# Search for the pressure that gives SrMgHfTiO6 (F-43m) a target density

At which pressure does SrMgHfTiO6 (F-43m) have a density of 5.900 g/cm³? A deviation of up to 0.010 g/cm³ is accepted. The search uses PBEsol calculations run in ABINIT 10.8.3. No runs can be made at settings other than 0, 2, 4 and 8 GPa.

Run 1: 0 GPa. Result: 5.835 g/cm³. The current value is too low. It is known that pressure raises the density. The next setting is chosen on that basis. The run uses 4 GPa. It gives 5.958 g/cm³. A straight line through the last two runs reaches the target at about 2.1 GPa. The nearest available setting is 2 GPa. It gives 5.898 g/cm³. This matches the target of 5.900 g/cm³ closely enough. The search ends.